We want the density of PbS (rock salt) to be 7.357 g/cm³, within 0.020 g/cm³. The question is which biaxial strain in the (111) plane gives this. Calculations with r2SCAN in VASP answer it. The allowed settings are -1.5, 0, +1.5 and +3 %. We cannot run a calculation at any other setting.

The first setting is 0 %. The value there is 7.451 g/cm³. We have a value that is too high. It is known that stretching a crystal usually lowers its density. This points to +1.5 % as the next setting. That run gives 7.347 g/cm³.

This value is close enough to the target of 7.357 g/cm³. The search stops here. The exact target of 7.357 g/cm³ would lie at about +1.36 %, by interpolation between the runs.